The maximum zone-centre phonon frequency without LO shift of MgGeN2 (R3m) depends on the biaxial strain in the (0001) plane, and the task is to find the setting at which it equals 819.67 cm⁻¹ within 2.00 cm⁻¹. All calculations use PBE in Quantum ESPRESSO. It should be kept in mind that the runs are restricted to the settings -2, -1, 0, +1 and +2 %.

The first calculation, at 0 %, gives 797.03 cm⁻¹. With the value below the target and only one run available, it is not clear in which direction to proceed, so the setting is tried at -1 % as well. This gives 807.51 cm⁻¹. A linear estimate from the last two points puts the target at roughly -2.2 %. The next run is therefore made at -2 %, the nearest available setting, and gives 818.31 cm⁻¹. With this result the target of 819.67 cm⁻¹ is met within the tolerance, and the search ends.